**Screening crystals that contain magnesium for a target maximum zone-centre phonon frequency without LO shift**

I looked for a maximum zone-centre phonon frequency without LO shift of 232.8 cm⁻¹, within 20.0 cm⁻¹, among 13 crystals that contain magnesium. Each candidate was calculated in turn, using SevenNet-0 in SevenNet.

Below is what earlier calculations give for the volume per atom of each candidate.

| candidate | volume per atom (Å³) |
|---|---|
| Sr2MgSb2 (Cmc2_1) | 34.7 |
| Mg3Zn2O5 (C2/m) | 9.9 |
| MgSnBi2O6 (Cm) | 14.3 |
| Mg3Bi2 (Pn-3m) | 32.3 |
| Mg4ZnCdO6 (P-3m1) | 10.4 |
| MgZn2Cd3O6 (P3m1) | 14.6 |
| Mg2HfGeO6 (R3) | 10.9 |
| MgZn2SeS2 (P3m1) | 22.3 |
| Sr2MgPb2O7 (P-42_1m) | 18.0 |
| MgZn5Cd2Te8 (P3m1) | 31.8 |
| MgCuO2 (Pm) | 12.6 |
| MgZnNF (P-6m2) | 12.4 |
| MgScGaO4 (R3m) | 11.6 |

Earlier results help here. For crystals that contain magnesium, those with a larger volume per atom mostly show a lower maximum zone-centre phonon frequency without LO shift. So the volume per atom guides the search.

The first run was for Mg3Zn2O5. It gave a maximum zone-centre phonon frequency without LO shift of 541.9 cm⁻¹. That is too high, so I picked a crystal with a larger volume per atom: MgZn2SeS2, at 22.3 Å³. It gave 332.4 cm⁻¹. The value was too high, so the next candidate needed a larger volume per atom. MgZn5Cd2Te8 has 31.8 Å³. Its result was 261.5 cm⁻¹. The result was above the target. So I went to a larger volume per atom and chose Mg3Bi2 (32.3 Å³). That gave 224.9 cm⁻¹. That matches 232.8 cm⁻¹ within the tolerance. This is the one. It took four runs.